The task is to find the share of Si replaced by Al at which HfTiSi2 (P2_1/m) has a distance to the site's neighbours of 2.690 Å, to within 0.002 Å. The calculations use PBE in VASP. Keep in mind that runs are possible only at 0, 6.25, 12.5 and 25 %.

The starting run at 25 % comes out at 2.695 Å. The first run used a setting at one end of the range, and its value came out too high. That leaves only settings on one side, so the next run uses 12.5 %, which gives 2.691 Å. That is within the tolerance, and the search ends here.